GPAW calculations with PBEsol guide the search. The target is a minimum direct gap of 1.73 eV for B6PN5 (R32), within 0.01 eV. We vary the pressure. Before these calculations we relax all structures with rev-vdW-DF2. We restrict the search to the settings we can compute, which are 0, 1, 2 and 4 GPa.

We begin with 0 GPa. This gives 1.84 eV.

The first run used a setting at one end of the range and gave a value that is too high. Only settings on one side remain. The next run therefore uses 2 GPa, which gives 1.78 eV.

Fit a straight line to the last two points. It predicts the target at about 3.7 GPa. At 4 GPa, the nearest setting, we obtain 1.73 eV.

The result is within the tolerance, so no further run is needed.